Which pressure brings the lattice parameter b of ZnGeN2 (Ima2) to 7.0604 Å? We accept anything within 0.0500 Å. To find out, we run r2SCAN in VASP. There are runs at 0, 5, 10 and 15 GPa. Those are the only settings we can use.

The first run is at 0 GPa. It gives 7.4084 Å. Right now we are too high. From physics, pressure usually shortens the lattice parameters. So the next run should use 5 GPa. That run gives 7.0834 Å. That is close enough to the target. The search took two runs.